Using revTPSS in VASP, we calculate the band gap of 8 crystals that contain silicon one by one until one reaches 1.89 eV within 0.20 eV. We take the crystal structures as relaxed with PBEsol and do not relax them again. The table lists the mean atomic mass of each candidate, which is already known.

```json
[
  {"candidate": "InSi", "structure": "I-4m2", "mean atomic mass (u)": 71},
  {"candidate": "SiGeSnN4", "structure": "Pm", "mean atomic mass (u)": 39},
  {"candidate": "SrSiGePbO6", "structure": "Pmmm", "mean atomic mass (u)": 49},
  {"candidate": "NaSi2N3", "structure": "Cmc2_1", "mean atomic mass (u)": 20},
  {"candidate": "Si3SnO8", "structure": "C2", "mean atomic mass (u)": 28},
  {"candidate": "Si5SnC4", "structure": "R3m", "mean atomic mass (u)": 31},
  {"candidate": "SnSiO4", "structure": "P2_1/c", "mean atomic mass (u)": 35},
  {"candidate": "Zr4Si7Ge", "structure": "C2", "mean atomic mass (u)": 53}
]
```

Earlier work on crystals that contain silicon shows the band gap mostly falling as the mean atomic mass rises, so candidates with a higher mean atomic mass are expected to have a smaller band gap.

1. Our first calculation, on InSi, returns 0.00 eV.
2. Since the value lies below the target, we choose a lower mean atomic mass and calculate SrSiGePbO6 (49 u), which gives 0.59 eV.
3. The value falls short, so we move to SnSiO4, with a lower mean atomic mass of 35 u. It returns 2.29 eV.
4. From a linear estimate, the target lies at a mean atomic mass of about 38 u. Among the candidates left, SiGeSnN4 is closest with 39 u, giving 1.80 eV.

The search therefore ends with this crystal after four runs.